Which of 10 crystals of three elements has a minimum direct gap of 5.8 eV, within 0.1 eV? We calculate the minimum direct gap for one candidate at a time, with MS2 in GPAW. Before these calculations we relax all structures with PBEsol. Each candidate comes with a known mean atomic mass, listed below.

| candidate | structure | mean atomic mass (u) |
|---|---|---|
| MgZn2S3 | I-4m2 | 42 |
| MgSiN2 | R-3m | 20 |
| SrZrO3 | Pnma | 45 |
| Mg2ZnO3 | I4/mmm | 27 |
| Ge2CO6 | C2 | 28 |
| Al5C3N | P6_3/mmc | 21 |
| CdZnS2 | P3m1 | 60 |
| ScInN2 | P4/mmm | 47 |
| AlGaO3 | Cm | 29 |
| MgSiN2 | Pna2_1 | 20 |

For crystals of three elements, earlier results link the two properties: when the mean atomic mass is higher, the minimum direct gap is mostly smaller. We choose candidates with this in mind.

Mg2ZnO3 goes first. It gives 3.7 eV. The value falls short. We choose MgSiN2 (R-3m), whose mean atomic mass of 20 u is lower. The calculation yields 5.8 eV. That matches the target of 5.8 eV, and we stop here after two runs.